### Which of the crystals of space group Cmmm has the target density of states near the Fermi level?

We look for a crystal with a density of states near the Fermi level of 0.39 states/eV per atom, give or take 0.01 states/eV per atom, among 10 crystals of space group Cmmm. The density of states near the Fermi level is computed for one candidate after another, with HSE06 in the unnamed plane-wave code.

From earlier calculations, the volume per atom is already known for every candidate:

| candidate | volume per atom (Å³) |
|---|---|
| Ta2CuRu | 15.310 |
| Hf2TiN | 16.423 |
| NbW | 16.605 |
| Al7Ru | 15.053 |
| Ti4CN3 | 9.462 |
| Al4Ni3Pt | 12.426 |
| Ba3Co | 48.251 |
| Al3Au5 | 16.480 |
| Zr4CN3 | 12.129 |
| Hf4CN3 | 11.796 |

In earlier results for crystals of space group Cmmm, the ones whose volume per atom is larger mostly have a density of states near the Fermi level that is higher, so the volume per atom is a useful guide here. The search begins with Ti4CN3. Its density of states near the Fermi level is 0.27 states/eV per atom. Too low a value calls for a larger volume per atom. The candidate NbW, with 16.605 Å³, is calculated next and gives 0.62 states/eV per atom. A linear estimate based on the last two results gives a volume per atom of roughly 11.911 Å³. Among those left, Hf4CN3 is closest at 11.796 Å³. Its result is 0.21 states/eV per atom. Drawing a straight line through the last two points, the target should sit at a volume per atom near 13.907 Å³. The closest remaining candidate is Al7Ru at 15.053 Å³, which gives 0.39 states/eV per atom. So this is the one, and no further candidates need checking.